Setting the strain normal to the plane of ZnI2O6 (P2_1) through the biaxial strain in the (001) plane

The task was to find, by calculation with PBEsol in VASP 6.6.1, the biaxial strain in the (001) plane at which ZnI2O6 (P2_1) has a strain normal to the plane of 0.93 % within 0.10 %. I should say that runs are possible at -1.5, -0.75, +0.75 and +1.5 % and at nothing in between.

The first setting tried was +0.75 %, and it gave -0.56 %. Up to now the value is too low. It is known that a crystal that is stretched in a plane usually gets thinner across it. Following that, the search moves on to -0.75 %, where the result is 0.55 %. Going by a straight line through the last two points, the target should be reached near -1.26 %. The nearest available setting, -1.5 %, gave 1.18 %. The closest result comes from -1.5 %, at 1.18 %, and it still lies outside the tolerance. The target of 0.93 % sits between the results for -1.5 % and -0.75 %, two neighbouring settings, and a straight line between those results would reach it at about -1.20 %.